The question: which of 12 crystals that contain magnesium has a band gap of 2.9 eV, within 0.2 eV? We calculate the band gap with HSEsol in the unnamed plane-wave code, one candidate at a time. Before these calculations, the crystal structures were relaxed with a different method, PBE. Each candidate's mean atomic mass is known in advance, and the table lists it.

| candidate | structure | mean atomic mass (u) |
|---|---|---|
| MgZn2CdO4 | Amm2 | 41.4 |
| Mg4ZnO5 | I4/m | 24.3 |
| Mg2SiSnO6 | R3 | 29.1 |
| Sr2MgMoO6 | Fm-3m | 39.1 |
| Mg2SnSe3 | P-3m1 | 67.4 |
| Mg4CdO5 | I4/m | 29.0 |
| MgIn2O4 | spinel | 45.4 |
| Mg4Cu4AsP3 | P-43m | 43.3 |
| MgTiO3 | R-3 | 24.0 |
| MgSc2PbO6 | P-6m2 | 41.7 |
| MgGaInO4 | R3m | 39.0 |
| MgBe3O4 | Amm2 | 14.4 |

We can use a trend from earlier results. For crystals that contain magnesium, the band gap is mostly smaller where the mean atomic mass is higher.

The first candidate, MgSc2PbO6, comes out at 1.9 eV. The value is too low. Going to a lower mean atomic mass, the next candidate is Mg2SiSnO6 at 29.1 u, giving 5.0 eV. Drawing a straight line through the two latest results, we expect the target near a mean atomic mass of 37.6 u. We take MgGaInO4 (39.0 u) and get 3.4 eV. A straight line through the last two results puts the target at a mean atomic mass of about 42.1 u. Of those left, MgZn2CdO4 comes nearest (41.4 u), and it gives 2.1 eV. Since the result is below the target, we pick Sr2MgMoO6, with a lower mean atomic mass of 39.1 u. Result: 3.3 eV. Let's close this search. Our rule and the runs so far tell us the right crystal should sit between 39.1 u and 41.4 u in mean atomic mass. There is no remaining candidate in that interval. Of everything we computed, Sr2MgMoO6 came closest, with 3.3 eV.